### Finding the biaxial strain in the (100) plane that gives Sc3AlGa2N6 (Cm) a chosen minimum direct gap

The task is to find the biaxial strain in the (100) plane at which Sc3AlGa2N6 (Cm) has a minimum direct gap of 2.36 eV, within 0.02 eV, using PBE in Quantum ESPRESSO 7.5. Calculations are available only at -0.8, 0, +0.8 and +1.6 %.

The first result, at 0 %, is 2.42 eV. The result lies above the target, and one run cannot tell which way to move. Trying +1.6 % gives 2.24 eV. A linear estimate from the last two runs puts the target near +0.53 %. The closest available setting is +0.8 %, which gives 2.33 eV. Between 0 % and +0.8 % no further setting exists, although the target of 2.36 eV falls between their results. Neither is close enough. +0.8 % comes closest, at 2.33 eV, and a straight line through both results reaches the target at roughly +0.53 %.